The mean nearest-neighbour distance of Os (hcp) should come to 2.6717 Å, within 0.0006 Å. I searched for the pressure that does this, using PBEsol in SIESTA 5.4.2. We can only run it at 0, 1.5, 3 and 6 GPa.

At 1.5 GPa, the result was 2.6684 Å.

The value is too low. From physics, pressure usually brings the atoms closer together. So the next run uses 0 GPa. The result is 2.6713 Å. This lies within the tolerance of the target. The search took two runs.